The question for Al2PN (P3m1) is at which pressure its mean nearest-neighbour distance reaches 1.9858 Å, within 0.0030 Å. We are answering it with PBE+D3 calculations in VASP 6.6.1. We can carry out the calculations at 0, 5, 10 and 15 GPa, and at no other settings.

First up is the run at 0 GPa, which gives 2.0270 Å.

Our current value is too high, and pressure usually brings the atoms closer together. That tells us which side to search, so the next setting was 10 GPa, giving 1.9852 Å.

This meets the target of 1.9858 Å within the tolerance, and the search is finished.